To find the volume per atom at which CdF2 (fluorite) has a band gap of 2.92 eV (within 0.02 eV), I ran RPBE calculations in VASP. Only 11.47, 13.035, 14.429 and 14.599 Å³ are available as settings for the runs.

At 11.47 Å³, the first calculation gives 3.76 eV.

The opening run was at the limit of the settings and gave too high a value. All other settings are therefore on the same side, and 14.429 Å³ came next. It returned 2.93 eV.

That meets the target within the tolerance, and the search ends there.